## The minimum direct gap of Si (diamond) as a function of thickness of a hydrogen-capped film with (001) faces

The aim was to find the thickness of a hydrogen-capped film with (001) faces at which the minimum direct gap of Si (diamond) came to 1.1 eV, within 0.1 eV. The runs used PBEsol in GPAW. Only a fixed set of settings was available for the simulations: 5.4, 8.2, 10.9 and 13.6 Å.

Starting at 8.2 Å, the calculation returned 1.4 eV. Too high, and with only one point the direction was unknown. A second run at 5.4 Å gave 1.9 eV. The change was in the wrong direction, so 10.9 Å was tried next and gave 1.1 eV. This result fell within the tolerance, so no further runs were needed. In all, the search took three runs.